We look for a surface energy of 1.05 J/m², within 0.03 J/m², among 14 films that contain zinc. Each candidate gets its own SevenNet-l3i5 calculation in SevenNet. The table lists the mean nearest-neighbour distance of each candidate from earlier calculations.

```json
[
  {"candidate": "InGaZnO4(11-20)", "crystal structure": "R3m", "film": "6.6 Å", "mean nearest-neighbour distance (Å)": 1.960},
  {"candidate": "ZnS(11-20)", "crystal structure": "P6_3mc", "film": "5.7 Å", "mean nearest-neighbour distance (Å)": 2.293},
  {"candidate": "HgZnTe2(11-20)", "crystal structure": "P3m1", "film": "9.0 Å", "mean nearest-neighbour distance (Å)": 2.689},
  {"candidate": "MgZn2O3(110)", "crystal structure": "Cmc2_1", "film": "9.7 Å", "mean nearest-neighbour distance (Å)": 1.942},
  {"candidate": "ZnGeO3(10-11)", "crystal structure": "R-3", "film": "8.2 Å", "mean nearest-neighbour distance (Å)": 1.841},
  {"candidate": "MgZnSe2(10-10)", "crystal structure": "P6_3mc", "film": "3.5 Å", "mean nearest-neighbour distance (Å)": 2.437},
  {"candidate": "ZnCdTeSe(11-20)", "crystal structure": "R3m", "film": "6.6 Å", "mean nearest-neighbour distance (Å)": 2.543},
  {"candidate": "Zn2SeS(11-20)", "crystal structure": "R3m", "film": "3.9 Å", "mean nearest-neighbour distance (Å)": 2.309},
  {"candidate": "Zn2CdO3(100)", "crystal structure": "Cmc2_1", "film": "5.1 Å", "mean nearest-neighbour distance (Å)": 1.955},
  {"candidate": "ZnTe(11-20)", "crystal structure": "wurtzite", "film": "8.7 Å", "mean nearest-neighbour distance (Å)": 2.623},
  {"candidate": "Mg5ZnO6(100)", "crystal structure": "C2/m", "film": "12.8 Å", "mean nearest-neighbour distance (Å)": 2.120},
  {"candidate": "ZnPbPN(11-20)", "crystal structure": "P3m1", "film": "7.5 Å", "mean nearest-neighbour distance (Å)": 2.135},
  {"candidate": "MgZn2CdTe4(010)", "crystal structure": "Cm", "film": "4.5 Å", "mean nearest-neighbour distance (Å)": 2.648},
  {"candidate": "ZnSiAsP(11-20)", "crystal structure": "R3m", "film": "7.8 Å", "mean nearest-neighbour distance (Å)": 2.345}
]
```

Among films that contain zinc, those with a larger mean nearest-neighbour distance mostly have a lower surface energy. We use this trend to choose the next candidate.

The search begins with ZnSiAsP(11-20). The result is 0.36 J/m². This is too low. The next candidate should have a smaller mean nearest-neighbour distance. ZnGeO3(10-11), at 1.841 Å, gives 1.13 J/m². A straight line through the two latest results hits the target at a mean nearest-neighbour distance of roughly 1.893 Å. The best match left is MgZn2O3(110) with 1.942 Å. Its value is 1.04 J/m². This crystal meets the target. No further candidates are needed.